### Screening crystals that contain aluminium by effective hole mass

Among 9 crystals that contain aluminium, we look for one with an effective hole mass of 1.1 mₑ, to within 0.1 mₑ. Each candidate is calculated in turn with LDA, using CP2K. For the structures themselves we relied on a previous relaxation with r2SCAN+D3(BJ).

The table below gives the minimum direct gap of the candidates, as found in earlier calculations.

| candidate | minimum direct gap (eV) |
|---|---|
| Al2Ge4O11 (P-1) | 2.166 |
| AlB5N6 (P-62m) | 3.673 |
| AlGa2BN4 (Pmm2) | 2.470 |
| Al4Se3S (P3m1) | 1.922 |
| AlB6N7 (Fmm2) | 3.568 |
| Al2Ga6TeSe7 (P3m1) | 0.475 |
| AlB4As2N3 (Cm) | 1.361 |
| Al4B4AsN7 (Pmm2) | 1.358 |
| Al4B4PN7 (Pmm2) | 1.584 |

We are guided by earlier results for crystals that contain aluminium, in which those with a larger minimum direct gap mostly show a larger effective hole mass.

For AlB4As2N3, the first candidate, the effective hole mass is 0.5 mₑ. Since the value is too low, we pick a candidate with a larger minimum direct gap. That is Al2Ge4O11, at 2.166 eV, which yields 3.0 mₑ. If we draw a straight line through the last two results, the target falls at a minimum direct gap of roughly 1.554 eV. The closest candidate left is Al4B4PN7, at 1.584 eV, which yields 1.1 mₑ. So this is the crystal in question, and no further candidates need to be checked.